## Which of the crystals of space group Amm2 has the wanted minimum direct gap?

In this exercise, the minimum direct gap of 13 crystals of space group Amm2 is calculated one at a time with r2SCAN in VASP until one comes within 0.200 eV of 1.423 eV.

Earlier calculations give the mean nearest-neighbour distance of each candidate, listed in the table below.

| candidate | mean nearest-neighbour distance (Å) |
|---|---|
| SrCaHf2O6 | 2.146 |
| SrCa3Zn2As4 | 2.559 |
| AlGa2In3N6 | 2.106 |
| ZrHfTi2O8 | 1.979 |
| KLaHf2O6 | 2.187 |
| AlB3P4 | 2.026 |
| HfGeO4 | 1.784 |
| VIn2PO8 | 1.700 |
| AlGaIn6S8 | 2.476 |
| Ba2SrTi3O9 | 2.075 |
| Be3CdSeS3 | 2.213 |
| TaTlF8 | 1.993 |
| Ga2In2SbP3 | 2.469 |

Among crystals of space group Amm2, earlier results show that a larger mean nearest-neighbour distance mostly goes with a smaller minimum direct gap. We use this to choose the next candidate.

As a first candidate, ZrHfTi2O8 gives 2.844 eV.

Since the result is too high, we pick a crystal with a larger mean nearest-neighbour distance, namely Be3CdSeS3 (2.213 Å), and get 2.272 eV.

With the value above the target, Ga2In2SbP3 is chosen for its larger mean nearest-neighbour distance of 2.469 Å. It yields 0.156 eV.

The search ends here with no crystal found. The results and the guiding rule indicate that reaching the target of 1.423 eV would need a mean nearest-neighbour distance between 2.213 Å and 2.469 Å. None of the remaining candidates has a mean nearest-neighbour distance in that interval. Closest was Be3CdSeS3, at 2.272 eV.